### A search of crystals that contain germanium for a given band gap

Out of 14 crystals that contain germanium we seek one whose band gap is 1.5 eV to within 0.2 eV, computing the band gap for one candidate at a time with HSE06@PBE in GPAW 26.7.0. All calculations start from structures that were relaxed earlier with PBEsol. The table gives the known mean atomic mass of all candidates.

| candidate | mean atomic mass (u) |
|---|---|
| ZnCdGe2O6 (R3) | 41.9 |
| Ba2GeTe3 (P-3m1) | 121.7 |
| Ge6Te2Se3S (Pm) | 80.0 |
| GeC (R-3m) | 42.3 |
| LiGePO4 (I-4) | 24.9 |
| Zn2SiGeN4 (P2_1) | 35.9 |
| CaGe2Sn3O6 (Cm) | 53.1 |
| HfGe5N8 (I-4) | 46.7 |
| SiGeO4 (P2) | 27.5 |
| Si3Ge (R3) | 39.2 |
| GeF2 (Pnma) | 36.9 |
| Zr3GeO8 (P-43m) | 39.5 |
| ZnGeAsP (I2_12_12_1) | 61.0 |
| SiGeN2O (Cc) | 28.9 |

A guide for the search comes from earlier results for crystals that contain germanium. Within this group, a higher mean atomic mass mostly goes with a smaller band gap.

1. SiGeN2O is calculated first, and its band gap is 5.4 eV.
2. The value is too high. We move to a higher mean atomic mass and take Ge6Te2Se3S (80.0 u), which gives 0.5 eV.
3. A straight line through the last two results puts the target at a mean atomic mass of about 69.6 u. Of the remaining candidates, ZnGeAsP comes nearest (61.0 u), and it gives 1.6 eV.

This crystal is the one that was looked for, so the search ends here.